Finding a crystal with a target longitudinal speed of sound among crystals of space group Amm2

The task: among 13 crystals of space group Amm2, find one with a longitudinal speed of sound of 5.57 km/s, within 0.10 km/s. Each candidate takes a MACE-MPA-0+D3(BJ) calculation in MACE 0.3.16, run one after another.

Each candidate's mean nearest-neighbour distance is known from earlier calculations and is shown below.

```
candidate  mean nearest-neighbour distance (Å)
Al4AsP3                                 2.3667
Mg3CdO4                                 1.9888
KHf2BiO6                                2.1393
CsScHf2O6                               2.1137
RbScHf2O6                               2.1010
Ba2TiPbO6                               2.1420
MgSiP2O8                                1.5946
MgZn2CdO4                               2.0003
GaIn3As4                                2.5626
K2PtI3Br                                2.7989
In4AsP3                                 2.5710
Ga4AsP3                                 2.3688
Mg2ZnCdO4                               1.9909
```

For crystals of space group Amm2, earlier results suggest that the longitudinal speed of sound is mostly lower when the mean nearest-neighbour distance is larger. We let this guide the search.

Starting with Al4AsP3, we get a longitudinal speed of sound of 7.49 km/s. The result is above the target, so we move to a larger mean nearest-neighbour distance. The crystal In4AsP3, at 2.5710 Å, gives 4.58 km/s. Draw a straight line through the last two results: it reaches the target at a mean nearest-neighbour distance of about 2.5015 Å. Among those left, GaIn3As4 with 2.5626 Å is nearest. Its result is 4.01 km/s. Against the rule of thumb, GaIn3As4 took us away from the target. The mean nearest-neighbour distance alone does not decide the result, so the search goes on. Since the value is too low, the next candidate has a smaller mean nearest-neighbour distance: Ga4AsP3 with 2.3688 Å, giving 5.57 km/s. This crystal meets the target within the tolerance, and the search ends after four runs.